Which of 9 crystals that contain titanium has a maximum zone-centre phonon frequency without LO shift of 291.6 cm⁻¹, within 20.0 cm⁻¹? The maximum zone-centre phonon frequency without LO shift is calculated with MACE-MPA-0 in MACE, one candidate at a time. From previous calculations, the volume per atom of every candidate is known. The table lists them.

| candidate | structure | volume per atom (Å³) |
|---|---|---|
| Ti3VO6 | R3 | 10.693 |
| Ti4AlGa3 | Pmmm | 15.784 |
| TiNb3O8 | C2/m | 11.899 |
| Zr2Hf3TiN6 | C2/m | 11.586 |
| Sc2TiGeO7 | Cm | 13.193 |
| La2TiFeSe6 | Fm-3m | 22.972 |
| Ti3Ni3SiGe2 | P-6 | 13.768 |
| TiVO4 | Pnc2 | 10.466 |
| TiNb2MoC2 | Cm | 13.278 |

The choice is guided by a trend seen earlier for crystals that contain titanium: those with a larger volume per atom tend to have a lower maximum zone-centre phonon frequency without LO shift. The search opens with TiNb2MoC2, and the result is 587.5 cm⁻¹. That is too high, so a crystal with a larger volume per atom is next: Ti4AlGa3, whose volume per atom is 15.784 Å³. It gives 302.6 cm⁻¹. This crystal fits the target, and the search ends here.